### Crystals that contain sulfur: search for a crystal with the required mean nearest-neighbour distance

Among 12 crystals that contain sulfur, a crystal with a mean nearest-neighbour distance of 2.24 Å (tolerance 0.03 Å) was sought. Each candidate was calculated in turn with PW91 in GPAW 26.7.0. For all candidates, the mean atomic mass was available beforehand, as listed below.

\begin{tabular}{lr}
\hline
candidate & mean atomic mass (u) \\
\hline
FeS2 (Pnnm) & 40 \\
PbS (rock salt) & 120 \\
BaS (rock salt) & 85 \\
CuBS2 (I-42d) & 35 \\
NaCrS2 (R-3m) & 35 \\
ZnCdSeS (R3m) & 72 \\
NaNbS2 (P6\_3/mmc) & 45 \\
CdS (zinc blende) & 72 \\
YPbPS (P4/mmm) & 90 \\
Zr3HfS8 (P-4m2) & 59 \\
ZrS2 (P4\_2/nmc) & 52 \\
ZnHg2SeS2 (P3m1) & 102 \\
\hline
\end{tabular}

The candidates were ordered using a trend found in earlier results for crystals that contain sulfur: those with a higher mean atomic mass mostly had a larger mean nearest-neighbour distance. The first candidate was YPbPS, with a mean nearest-neighbour distance of 2.90 Å. Too high. The next candidate, CuBS2, had a lower mean atomic mass (35 u) and gave 2.04 Å. The last two results, joined by a straight line, indicated a mean atomic mass of roughly 48 u. The next candidate was NaNbS2 (45 u), giving 2.59 Å. A straight line through the last two results put the target at a mean atomic mass of about 39 u. Of the remaining candidates, FeS2 came nearest (40 u) and gave 2.23 Å. This crystal fulfilled the target, 2.24 Å, and the search ended after four runs.